# Search over biaxial strain in the (0001) plane for a chosen in-plane stress in CaAgAs (P-62m)

This section records a search for the biaxial strain in the (0001) plane that brings the in-plane stress of CaAgAs (P-62m) to -1.11 GPa, with a tolerance of 0.20 GPa. All runs use PET-MAD-S 1.6 in UPET. Calculations are available only at the following settings: -1.6, -0.8, +0.8 and +1.6 %.

Starting at -1.6 %, the result is -2.17 GPa.

The next run uses -0.8 % and gives -1.05 GPa. This choice follows from the value so far being too low, since more stretching needs more tensile stress. This value is acceptable, being within the tolerance, and the search concludes with two runs in all.